Using PET-OMAD-S in UPET 0.3.1, we calculate the linear thermal expansion coefficient at 300 K of 15 crystals of two elements one by one until a value of 22.74 ×10⁻⁶/K, within 1.00 ×10⁻⁶/K, is found.

Earlier calculations provide the bulk modulus for every candidate. These values are collected below.

```
candidate,structure,bulk modulus (GPa)
LiMg7,P-6m2,33
FeSi,P2_13,213
GaSb,wurtzite,48
PdSi,Pnma,158
VSe,WC type,147
FeS2,Pnnm,163
CsCl,CsCl type,18
InP,wurtzite,64
SrBi3,Cu3Au type,47
SiS2,P3_221,35
CaGe2,R-3m,52
Sr2Ge,Pnma,28
LiI,wurtzite,14
CO2,P4_32_12,133
BePd2,I4/mmm,184
```

The choice of the next candidate follows a tendency seen in earlier results for crystals of two elements, where a higher bulk modulus mostly goes with a smaller linear thermal expansion coefficient at 300 K.

The search begins with VSe. Its linear thermal expansion coefficient at 300 K is 10.60 ×10⁻⁶/K. This is too low, so a crystal with a lower bulk modulus comes next: InP, whose bulk modulus is 64 GPa. It gives 4.76 ×10⁻⁶/K. Contrary to the rule of thumb, InP takes the result further from the target. The bulk modulus evidently does not decide alone, and we continue. With the result below the target, we continue with LiI, whose bulk modulus is lower at 14 GPa. It gives 39.68 ×10⁻⁶/K. A straight line through the last two results puts the target at a bulk modulus of about 38 GPa. Of the crystals left, SiS2 comes nearest, with 35 GPa, and gives 22.30 ×10⁻⁶/K. With this result, the crystal sought has been found, after four runs in total.